We have 13 crystals that contain tin. We want one with a bulk modulus of 34.60 GPa, give or take 6.00 GPa. Each candidate is calculated separately with PET-OMAD-S in UPET. The next table shows one known value per candidate. It is the volume per atom, taken from earlier calculations.

| candidate | volume per atom (Å³) |
|---|---|
| TiPtSn (half-Heusler) | 19.4 |
| Ta6SnSb (Pm-3) | 18.0 |
| MgSnC2N4 (C2/m) | 13.2 |
| ScNi2Sn (Heusler) | 14.7 |
| ScCuSn (half-Heusler) | 19.4 |
| CuAuSnBi (P3m1) | 21.7 |
| WSnSe4 (Imma) | 25.1 |
| LiCdSn (P6_3/mmc) | 21.8 |
| HfSn5N8 (F-43m) | 13.2 |
| Sr3SnO (Pm-3m) | 26.4 |
| CsSnBrCl2 (P4/mmm) | 35.0 |
| LiPd2Sn (Heusler) | 15.2 |
| Cu3Ag3SnSb (Pmm2) | 16.4 |

Earlier work on crystals that contain tin gives us a hint. If the volume per atom is larger, the bulk modulus is mostly lower. We follow this hint when choosing.

1. The first candidate is ScCuSn. Its bulk modulus comes out as 82.28 GPa.
2. The target is lower than this. We move to a crystal with a larger volume per atom. That is WSnSe4, at 25.1 Å³. The result is 32.15 GPa.

This is the crystal we were looking for. The search stops here.